For InAs (rock salt), we search for the share of In replaced by Ga that brings the volume per atom to 19.9 Å³ within 0.2 Å³. Each run is a PBEsol calculation in VASP. Keep in mind that calculations can be run only at 0, 25, 50, 75 and 100 %, so the answer has to be one of these settings.

The search begins at 100 %, with a result of 18.7 Å³.

Since the first run, at the very edge of the range, fell short of the target, the search could only move one way. The run at 75 % followed and returned 19.8 Å³. Since this is within the tolerance, we stop here.